For InAs (zinc blende), the aim is a density of 5.2 g/cm³, within 0.1 g/cm³, by adjusting the share of As replaced by P. Each run is calculated with r2SCAN+D3(BJ) in VASP 6.6.1. Calculations are available only at 0, 25, 50, 75 and 100 %.

The initial run at 100 % yields 4.8 g/cm³. The first run, at the extreme end of the available settings, gives a value below the target, so only the settings on one side remain. The next is 75 %, which gives 5.0 g/cm³. Drawn through the last two runs, a straight line meets the target at about 50 %. The next run is at 50 %, the nearest setting, and gives 5.2 g/cm³. This falls within the tolerance, which concludes the search.

Each run described above appears in the table below, in the order carried out.

```
share replaced (%)  density (g/cm³)
100                             4.8
75                              5.0
50                              5.2
```